Screening sheets that contain selenium for a target electron affinity

Here the question is which of 12 sheets that contain selenium reaches an electron affinity of 3.824 eV, give or take 0.060 eV. The electron affinity is computed for one candidate at a time, with r2SCAN in VASP. The structures were not relaxed with the method used for these calculations. They come from an earlier relaxation with PBE+D3(BJ). For each candidate, the band gap is available from earlier calculations:

```
candidate             form  band gap (eV)
Hf2TiSe6          2 layers          0.150
WMoTeSe3          2 layers          1.002
MoSeS         single layer          1.777
Bi2Sb4Te6Se3  single layer          1.000
Hf3Se2S4      single layer          1.157
WMoSe2S2      single layer          1.798
WSe2              4 layers          1.141
Bi2Te2Se      single layer          1.202
GeSn2Se6          2 layers          0.612
SnSe2             4 layers          0.854
WMoSe4            3 layers          1.075
MgIn2Se4      single layer          1.272
```

We can use a trend from earlier results for sheets that contain selenium: those with a larger band gap mostly show a smaller electron affinity.

We start with MoSeS, which gives 3.965 eV. Because the last result is too high, the next choice is WMoSe2S2, a crystal with a larger band gap (1.798 eV). It gives 3.858 eV. This matches the target of 3.824 eV within the tolerance, so this crystal is the one we were looking for, found after two runs.